This section determines the pressure for which AlBN2 (Pmm2) has a density of 2.89 g/cm³, with a tolerance of 0.02 g/cm³. The calculations were done with VASP at the rev-vdW-DF2 level. Permitted settings for the runs: 0, 2, 4, 6 and 8 GPa.

The first run, at 6 GPa, gives 2.83 g/cm³. The current result is too low. Since pressure raises the density, the next run uses 8 GPa, on the side this indicates. It gives 2.90 g/cm³. The result is within the tolerance, so no further runs are needed. Total: two runs.